## Setting the electron affinity of Ge (diamond) by adjustment of thickness of a hydrogen-capped film with (001) faces

For Ge (diamond), the thickness of a hydrogen-capped film with (001) faces is varied until the calculated electron affinity equals 3.39 eV within 0.01 eV. All runs use PBE in Quantum ESPRESSO. Only the following settings can be evaluated: 4.3, 5.8, 7.2 and 8.6 Å.

The search begins at 8.6 Å, which gives 3.75 eV. The first run used the setting at one end of the available range, and its result was too high. Only settings on one side therefore remain, and the next run uses 5.8 Å. It gives 3.42 eV.

The direction was correct but the step too short. Continuing to 4.3 Å gives 3.39 eV. This satisfies the tolerance, and the search is concluded.